This memo tracks a search over 10 calcium-doped crystals. Target change in volume per atom: 1.252 %, within 0.200 %. Runs use PET-OMat-S in UPET 0.3.1, one crystal at a time.

The table lists the distance to the site's neighbours for each candidate, from earlier calculations.

| candidate | crystal structure | defect | mean distance to neighbours (Å) |
|---|---|---|---|
| Sc5GaN6 | P4/mmm | Ca-doped, cell of 48 atoms | 2.36 |
| Na2Ge3P3 | C2/m | Ca-doped, cell of 32 atoms | 3.39 |
| La2AlGaO6 | R-3 | Ca-doped, cell of 30 atoms | 2.38 |
| K2PH4N | Pm | Ca-doped, cell of 32 atoms | 3.07 |
| NaInF4 | R-3m | Ca-doped, cell of 24 atoms | 2.35 |
| Na2PS3 | C2/m | Ca-doped, cell of 36 atoms | 2.90 |
| BaH2 | Pnma | Ca-doped, cell of 24 atoms | 2.67 |
| BaAuAs | P6_3/mmc | Ca-doped, cell of 24 atoms | 3.43 |
| BaCuRuAs2 | I-4m2 | Ca-doped, cell of 25 atoms | 3.38 |
| Cu2ZnSnS4 | I-42m | Ca-doped, cell of 32 atoms | 2.65 |

Earlier results on calcium-doped crystals are used here. In that group, the change in volume per atom is mostly smaller where the distance to the site's neighbours is larger.

Start: Ca-doped BaCuRuAs2, with a change in volume per atom of −2.265 %.

Too low. Next is a crystal with a smaller distance to the site's neighbours: Ca-doped BaH2, at 2.67 Å. It gives −4.604 %.

Ca-doped BaH2 breaks the rule of thumb. Its result is further from the target, so the distance to the site's neighbours alone is not enough. The search continues. To raise the value toward the target, a crystal with a smaller distance to the site's neighbours is chosen next: Ca-doped NaInF4, at 2.35 Å, which gives 1.122 %.

This is the crystal in question, and the search is done.